# Maximum zone-centre phonon frequency without LO shift of HfC (rock salt) as a function of pressure

The search determines the pressure at which the maximum zone-centre phonon frequency without LO shift of HfC (rock salt) reaches 492.81 cm⁻¹ to within 2.00 cm⁻¹, using PBEsol calculations in VASP. Values exist only at 0, 4, 8 and 12 GPa, with no intermediate settings.

The first run, at 0 GPa, gives 452.32 cm⁻¹.

With the first run at the end of the range already too low, the remaining candidates lie on one side. Of these, 8 GPa comes next and gives 480.56 cm⁻¹.

A straight line through the last two runs reaches the target at about 11.5 GPa, and the nearest available setting, 12 GPa, gives 493.51 cm⁻¹.

The result matches the target of 492.81 cm⁻¹ within the tolerance, so the search ends after three runs.